## Search over biaxial strain in the (001) plane for a set minimum direct gap of SrTiO3 (I4/mcm)

The question is which biaxial strain in the (001) plane brings the minimum direct gap of SrTiO3 (I4/mcm) to 4.23 eV, within 0.01 eV. Calculations with PBE0 in VASP 6.6.1 answer it. The structures were relaxed beforehand with PBE. The set of possible settings is limited to -3, -2, -1 and 0 %.

The first run, at 0 %, gives 4.07 eV.

The first setting lay at the edge of the range. The resulting value was too low. The search could only continue in one direction. It continued with −2 %. The value there is 4.23 eV. This meets the target of 4.23 eV within the tolerance. The search stops after two runs.